Finding a crystal with a chosen elastic constant C44 among crystals of space group P3m1

Our search covers 10 crystals of space group P3m1. The target is an elastic constant C44 of 19.75 GPa with a tolerance of 4.00 GPa. Each step is one calculation with SevenNet-l3i5 in SevenNet. Earlier calculations give the formation energy of each candidate. The table below lists these values.

\begin{tabular}{lr}
\hline
candidate & formation energy (eV/atom) \\
\hline
LuScAl2O6 & -3.107 \\
Si2Sn3Pb3 & 0.277 \\
NbGeC2 & 0.269 \\
In2SbAs & -0.164 \\
YAlO3 & -2.984 \\
Ta3VCN3 & -0.868 \\
AlGa3In2P6 & -0.366 \\
Hg3SeS2 & -0.156 \\
ZrTi2Nb3N6 & -1.327 \\
Ge3Sn4Pb & 0.073 \\
\hline
\end{tabular}

Among crystals of space group P3m1, a higher formation energy has mostly gone with a lower elastic constant C44 in earlier results. This helps us decide which candidate to try.

We start the search with Ta3VCN3 and obtain 113.71 GPa. That is too high, so next we pick a crystal with a higher formation energy: Si2Sn3Pb3, at 0.277 eV/atom. It gives 7.39 GPa. A straight line through the last two results puts the target at a formation energy of about 0.144 eV/atom. Of the crystals left, Ge3Sn4Pb comes nearest, with 0.073 eV/atom. It gives 9.08 GPa. We are below the target, so the next crystal should have a lower formation energy. In2SbAs fits, with −0.164 eV/atom, and gives 14.36 GPa. The last two results define a straight line. It reaches the target at a formation energy of roughly −0.406 eV/atom, so we take AlGa3In2P6, with −0.366 eV/atom. The result is 31.51 GPa. No crystal turned up this time. Taken together, the results and the search rule point to a formation energy between −0.366 eV/atom and −0.164 eV/atom. Yet every candidate still untried lies outside that interval. So the search closes here, and the best result remains that of In2SbAs, with 14.36 GPa.